The question is which biaxial strain in the (0001) plane gives Al2O3 (R-3c) a mean nearest-neighbour distance of 1.8584 Å, to within 0.0020 Å. I answered it with PBE calculations in the unnamed code. Runs are only available at -1.5, -0.75, 0, +0.75 and +1.5 %.

First run at 0 %, result 1.8742 Å.

The value is too high, and since stretching a crystal usually moves its atoms apart, the next run uses −0.75 %. It gives 1.8658 Å.

The last two runs, joined by a straight line, put the target near −1.41 %. The closest available, −1.5 %, gives 1.8575 Å.

That meets the target of 1.8584 Å within the tolerance, so no further runs are needed.